We want to find the biaxial strain in the (010) plane at which Si3GeO8 (C2/m) attains a density of 4.732 g/cm³, to within 0.010 g/cm³. This is done with a series of calculations using PBE in Quantum ESPRESSO 7.5. The calculations, however, can only be carried out at -1, 0, +1 and +2 %, and at no other settings.

The first run, at +2 %, gives 4.526 g/cm³. The result up to this point is too low. It is known that stretching a crystal usually lowers its density, so the setting has to be shifted accordingly, and with 0 % the calculation gives 4.661 g/cm³. A linear estimate from the last two runs places the target at roughly -1.1 %, so the next run is at the nearest available setting, -1 %. It gives 4.730 g/cm³. This lies within the tolerance of the target, so the search ends here.

The runs described above are gathered in the table that follows, arranged in the order in which they were performed.

```
strain (%)  density (g/cm³)
2                     4.526
0                     4.661
-1                    4.730
```